Task: find the pressure at which the lattice parameter a of Nb (bcc) reaches 3.279 Å, within 0.003 Å. Calculations with r2SCAN in GPAW. Runs are available only at 0, 4, 8 and 12 GPa.

At 0 GPa: 3.301 Å. The result is too high, and pressure usually shortens the lattice parameters. That points to 8 GPa, which was run next and gives 3.255 Å.

From a linear fit to the last two runs, target near 3.8 GPa. Closest setting 4 GPa gives 3.277 Å. That meets the tolerance. No further runs needed.

Run list, in order of execution:

```
pressure (GPa)  a (Å)
0               3.301
8               3.255
4               3.277
```